**Determination of the biaxial strain in the (11-20) plane yielding a specified mean nearest-neighbour distance for GaN (wurtzite)**

Calculations with Stillinger-Weber in LAMMPS were used to find the biaxial strain in the (11-20) plane at which GaN (wurtzite) attains a mean nearest-neighbour distance of 1.970 Å, within 0.003 Å. No settings other than -3, -1.5, 0, +1.5 and +3 % can be used in the calculations.

The first run, at 0 %, gave 1.954 Å.
Because stretching a crystal usually moves its atoms apart, a value that is too low indicates on which side the next setting should lie. Accordingly, +3 % was tried, with a result of 1.968 Å.
The value agrees with the target of 1.970 Å within the tolerance, and the search was therefore stopped after two runs.